Which of 8 crystals of space group F222 has a maximum zone-centre phonon frequency without LO shift of 295 cm⁻¹, within 4 cm⁻¹? We calculate the maximum zone-centre phonon frequency without LO shift with PET-OMAD-S in UPET 0.3.1, one candidate at a time. The table lists the mean nearest-neighbour distance of every candidate, taken from earlier calculations.

\begin{tabular}{lr}
\hline
candidate & mean nearest-neighbour distance (Å) \\
\hline
ZrTiSi2Ge2 & 2.637 \\
HfNbSi4 & 2.588 \\
ScNbGa4 & 2.644 \\
TiNbSi2Ge2 & 2.574 \\
TiTaSi2Ge2 & 2.569 \\
Sr10Si3Ge3 & 3.076 \\
TiVSi2Ge2 & 2.532 \\
ScTaCd2As2 & 2.775 \\
\hline
\end{tabular}

Among crystals of space group F222, a larger mean nearest-neighbour distance mostly goes with a lower maximum zone-centre phonon frequency without LO shift, according to earlier results. This guides our next pick.

1. The first candidate is ZrTiSi2Ge2. It gives 380 cm⁻¹.
2. Since the value lies above the target, we move to a larger mean nearest-neighbour distance and take ScTaCd2As2, at 2.775 Å. It yields 296 cm⁻¹.

This is the crystal we are looking for, so the search stops here.